We look for the biaxial strain in the (0001) plane that brings the band gap of Li3P (P6_3/mmc) to 0.763 eV, allowing a deviation of 0.009 eV. The runs are PBE+D3 calculations carried out in VASP 6.6.1. Calculations are available only at 0, +1, +2 and +3 %, so the answer has to be chosen from among these settings.

The first run, at +1 %, gives 0.696 eV. The result falls short of the target, and one run cannot tell us which way to go. A second run at +2 % gives 0.746 eV. We are closer but not yet there, so the next run goes further, to +3 %, and gives 0.793 eV. The target of 0.763 eV lies between the results for +2 % and +3 %, which are neighbouring settings, yet neither result is within the tolerance. The closer of the two is +2 %, with 0.746 eV, and a straight line between the two results reaches the target at about +2.4 %.